The task is to find, among 8 crystals of space group P4/nmm, one whose minimum direct gap equals 3.943 eV to within 0.200 eV. Candidates are calculated one after another with r2SCAN+rVV10, using VASP 6.6.1. Relaxation of the crystal structures preceded these calculations and was carried out with PBE. For each candidate, the mean atomic mass is available in advance, as shown here.

| candidate | mean atomic mass (u) |
|---|---|
| SrIF | 77.8 |
| SrBrF | 62.2 |
| BaCdSbF | 97.6 |
| BaMnSbF | 83.3 |
| Bi2Te2O | 137.8 |
| SrClF | 47.4 |
| KMgSb | 61.7 |
| NbPO5 | 29.1 |

For crystals of space group P4/nmm, earlier work suggests a general tendency: where the mean atomic mass is higher, the minimum direct gap is mostly smaller. The search makes use of this.

The search starts with BaMnSbF, which gives 1.086 eV.

With the value below the target, NbPO5 is chosen for its lower mean atomic mass of 29.1 u. Its result is 3.927 eV.

This crystal fulfils the requirement, and no further candidates need to be examined.